## Adjustment of the uniaxial strain along x to reach a chosen pressure for Hf (hcp)

This workflow searches for the uniaxial strain along x that brings the pressure of Hf (hcp) to −2.0 GPa (tolerance 0.2 GPa). Each run is a PBEsol calculation in the unnamed code. The permitted settings are fixed at -3, -2.5, -2, -1.5, -1, -0.5, +1, +1.5, +2, +2.5 and +3 %, and no other values can be requested.

A first calculation at +1.5 % returns −1.6 GPa. Because stretching a crystal lowers the pressure in it and the current value is too high, the workflow selects +2 % as the next setting. It returns −2.1 GPa. This lies within the tolerance, so the search ends. For reference, interpolating between runs places exactly −2.0 GPa at around +1.900 %.